# Looking through crystals that contain lutetium for the right minimum direct gap

Which of these 10 crystals that contain lutetium has a minimum direct gap of 1.157 eV, within 0.200 eV? I calculated the minimum direct gap one candidate at a time with PBEsol in VASP.

From earlier calculations, the mean nearest-neighbour distance of each candidate is already known:

```
candidate	structure	mean nearest-neighbour distance (Å)
LuPO4	P6_422	1.6592
LuYTaNbO8	P2	1.9692
LuYO3	P2_1/m	2.1965
LuBO3	R-3c	1.5533
LuHfNO2	Pmma	2.0652
LuAlP2	P3m1	2.4335
K2LuAuI6	Fm-3m	3.1704
LuAlO3	P6_3/mmc	1.9276
K2LuCuI6	Fm-3m	3.0589
LuSbO3	R-3	2.0903
```

Among crystals that contain lutetium, a larger mean nearest-neighbour distance has mostly gone with a smaller minimum direct gap in earlier results, so the search uses that as a guide.

The first run is for LuPO4: 5.327 eV.

Too high. Going to a larger mean nearest-neighbour distance, I picked K2LuAuI6 (3.1704 Å), which gives 1.267 eV.

That matches the target of 1.157 eV, and the search is done after two runs.